Screening films that contain magnesium by band gap

Task: find, among 11 films that contain magnesium, a crystal whose band gap is 2.03 eV (tolerance 0.10 eV). Method: PBE, program: VASP 6.6.1, one candidate per run. For each candidate, the mean nearest-neighbour distance is already available from previous calculations:

```
candidate        crystal structure                     film  mean nearest-neighbour distance (Å)
Mg3Au(0001)               P6_3/mmc                   17.1 Å                                 2.77
BaMgC2O6(11-20)               R-3m                    5.1 Å                                 1.50
MgCd4Se5(11-20)                R3m                    6.5 Å                                 2.61
MgHgS2(11-20)                  R3m                    8.3 Å                                 2.44
MgCd2Te3(11-20)               P3m1                    9.3 Å                                 2.80
MgPb(11-20)                   R-3m                    8.9 Å                                 3.11
BaMg2Sb2(10-11)              P-3m1                    7.4 Å                                 2.91
Mg3ZnO4(11-20)                P3m1                    8.2 Å                                 1.94
Ca4Mg6Si5(110)                   –  11 Å, Ca at the surface                                 2.76
MgTe(11-20)               wurtzite                   11.5 Å                                 2.77
LaMgHg2(110)               Heusler                    5.3 Å                                 3.17
```

For films that contain magnesium, earlier results indicate that the band gap is mostly smaller where the mean nearest-neighbour distance is larger. The choice of candidates follows this trend.

The search begins with MgPb(11-20), which gives 0.00 eV. The value is below the target. The next candidate, MgHgS2(11-20), has a smaller mean nearest-neighbour distance of 2.44 Å and yields 1.71 eV. Since the value is below the target, we move to a smaller mean nearest-neighbour distance and take Mg3ZnO4(11-20), whose mean nearest-neighbour distance is 1.94 Å. The result is 2.25 eV. After three runs, the search stops here. The rule and the results so far place the mean nearest-neighbour distance of the wanted crystal between 1.94 Å and 2.44 Å. No untried candidate has a mean nearest-neighbour distance in that range. The closest value came from Mg3ZnO4(11-20), with 2.25 eV.